# Finding a crystal with a given Debye temperature among crystals that contain palladium

The question here is which of 15 crystals that contain palladium has a Debye temperature of 237.9 K, to within 8.0 K. We calculate the Debye temperature for one candidate at a time with PET-OMat-S in UPET.

Below, each candidate is listed with its known mean atomic mass.

```json
[
  {"candidate": "HfAlPd6", "structure": "P4/mmm", "mean atomic mass (u)": 105},
  {"candidate": "ZnPdO2", "structure": "R-3m", "mean atomic mass (u)": 51},
  {"candidate": "ZrPdTe4", "structure": "P-3m1", "mean atomic mass (u)": 118},
  {"candidate": "TaNb2PdSi4", "structure": "Pm", "mean atomic mass (u)": 73},
  {"candidate": "Fe3Pd", "structure": "P-6m2", "mean atomic mass (u)": 68},
  {"candidate": "Pd4Ir4Si7Ge", "structure": "Pm", "mean atomic mass (u)": 91},
  {"candidate": "NbPdSi2", "structure": "Pmma", "mean atomic mass (u)": 64},
  {"candidate": "VPdTe2S2", "structure": "P2/m", "mean atomic mass (u)": 79},
  {"candidate": "PdPt3Si3Ge", "structure": "Pm", "mean atomic mass (u)": 106},
  {"candidate": "Co2Ni8PdPt", "structure": "Pm", "mean atomic mass (u)": 74},
  {"candidate": "Fe2PdPt", "structure": "P4mm", "mean atomic mass (u)": 103},
  {"candidate": "AgAuPd2", "structure": "C2/m", "mean atomic mass (u)": 129},
  {"candidate": "CoNi2Pd", "structure": "Pmm2", "mean atomic mass (u)": 71},
  {"candidate": "Fe6CoNi2Pd2Pt", "structure": "Cm", "mean atomic mass (u)": 77},
  {"candidate": "ZrPdSi2", "structure": "Pmn2_1", "mean atomic mass (u)": 63}
]
```

Earlier results for crystals that contain palladium show that those with a higher mean atomic mass mostly have a lower Debye temperature, which guides the choice.

The search begins with Co2Ni8PdPt, giving 414.5 K. The result is too high. Choosing a higher mean atomic mass, we take AgAuPd2, whose mean atomic mass is 129 u, and get 234.8 K. This crystal is the one sought, which ends the search after two runs.